### Screening films that contain silicon for a target ionisation energy

We search 14 films that contain silicon for an ionisation energy of 6.6 eV, within 0.2 eV, running PBEsol in VASP on a single candidate at each step. For each candidate, earlier calculations supply the mean nearest-neighbour distance, shown in the table that follows.

```
candidate         crystal structure                    film  mean nearest-neighbour distance (Å)
MgAl2Si2(11-20)               P-3m1                   4.1 Å                                2.532
Mg2SiSnN4(100)                  I-4                   9.4 Å                                1.865
CeFeSi(100)                  P4/nmm                   4.0 Å                                2.175
Si2GeSnC2(11-20)               P3m1                   5.2 Å                                1.969
LiSi2N3(110)                 Cmc2_1                   4.6 Å                                1.727
Zn2SiO4(110)                  I-42d                   7.5 Å                                1.700
HfSiO4(010)                    Cmmm                   6.5 Å                                1.826
Mg4SiGe(11-20)                 R-3m                   4.5 Å                                2.683
Si2N2O(010)                  Cmc2_1                   8.3 Å                                1.649
TaPtSi2(100)                 Pmn2_1                   7.0 Å                                2.450
SiC(10-10)                NiAs type                   4.9 Å                                1.968
SiGeN2O(010)                     Cc                  11.3 Å                                1.689
ScAlSi2O7(001)                    –  9 Å, Sc at the surface                                1.659
TiSiO4(110)                    Imm2                  14.6 Å                                1.658
```

The search draws on earlier results for films that contain silicon, which show that a larger mean nearest-neighbour distance mostly comes with a lower ionisation energy.

1. A calculation on CeFeSi(100) opens the search and returns 3.3 eV.
2. The result lies below the target. We move to a smaller mean nearest-neighbour distance and take Si2N2O(010) (1.649 Å), which yields 6.6 eV.

With this result, the crystal matches the target, and the search finishes.